Screening films that contain aluminium for a target electron affinity

Question: which of 11 films that contain aluminium has an electron affinity of 3.58 eV, within 0.08 eV? The electron affinity is calculated with r2SCAN in GPAW 26.7.0, one candidate at a time. Earlier calculations already provide the band gaps of the candidates, shown here:

| candidate | crystal structure | film | band gap (eV) |
|---|---|---|---|
| AlGaSbAs(11-20) | P3m1 | 6.3 Å | 0.727 |
| Ga3AlAs4(11-20) | P3m1 | 4.0 Å | 2.156 |
| Al4GaAs5(010) | Cm | 4.0 Å | 2.244 |
| AlInAsP(11-20) | P3m1 | 6.2 Å | 1.429 |
| AlSiP3(001) | Pnma | 12.1 Å | 0.658 |
| AlN(10-10) | P6_3/mmc | 17.2 Å | 2.341 |
| Al2CO(11-20) | P-6m2 | 6.9 Å | 2.738 |
| Al2O3(11-20) | R3m | 10.6 Å | 4.178 |
| AlAs(10-10) | wurtzite | 10.5 Å | 1.928 |
| Al4SbAs2P(11-20) | P3m1 | 10.2 Å | 1.410 |
| Al2GaSb3(11-20) | P3m1 | 8.7 Å | 0.992 |

Among films that contain aluminium, those whose band gap is larger have mostly shown a smaller electron affinity in earlier results. The search uses this as a guide. First candidate: AlSiP3(001), with an electron affinity of 4.67 eV. The result is too high. Next comes Ga3AlAs4(11-20), whose band gap is larger (2.156 eV). It gives 3.67 eV. Linear estimate: a band gap of about 2.291 eV. Nearest remaining candidate Al4GaAs5(010) (2.244 eV), result 3.62 eV. That matches the target of 3.58 eV, so this is the crystal sought, found after three runs.